The task is to tune the biaxial strain in the (0001) plane for AlGaO3 (R-3) until its band gap is 3.63 eV, give or take 0.03 eV. Each run is a PBE calculation in the unnamed plane-wave code. Only -1.6, -0.8, 0, +0.8 and +1.6 % can be used as settings.

The first run is at 0 %. It gives 3.78 eV. The result lies above the target. To see which way to move, we run at +1.6 %. The value there is 3.46 eV. The linear estimate from the last two runs is about +0.75 %. We take +0.8 %, the closest available setting. The result is 3.63 eV. This is within the tolerance. The search ends after three runs.